## How the biaxial strain in the (0001) plane controls the maximum zone-centre phonon frequency without LO shift of SrCd2As2 (P-3m1)

Here the task is to find which biaxial strain in the (0001) plane gives SrCd2As2 (P-3m1) a maximum zone-centre phonon frequency without LO shift of 169.2 cm⁻¹, within 1.0 cm⁻¹, and PBEsol calculations in VASP 6.6.1 do the work. We're limited here, because the only settings available for a run are -2.4, -1.2, 0, +1.2 and +2.4 %.

Beginning at -2.4 %, the result is 183.5 cm⁻¹. The first run lay at the limit of the available settings, and its value is too high. Of the settings left, 0 % is taken next. The result is 169.5 cm⁻¹. That result is within the tolerance, and the search ends.